### Finding the pressure that gives MgAl2SnO6 (R32) a target mean nearest-neighbour distance

The goal is the pressure that brings the mean nearest-neighbour distance of MgAl2SnO6 (R32) to 1.9090 Å, within 0.0020 Å. We calculate with CHGNet 0.3.0 in the chgnet package. A run is possible at 0, 4, 8 and 12 GPa, and at no setting in between or beyond.

The search begins at 0 GPa, which gives 1.9308 Å.

The value so far is too high. Since pressure usually brings the atoms closer together, the search moves to 8 GPa, which gives 1.9078 Å.

That matches the target of 1.9090 Å within the tolerance, and the search ends after two runs.

Between the runs, interpolation reaches exactly 1.9090 Å at roughly 7.58 GPa.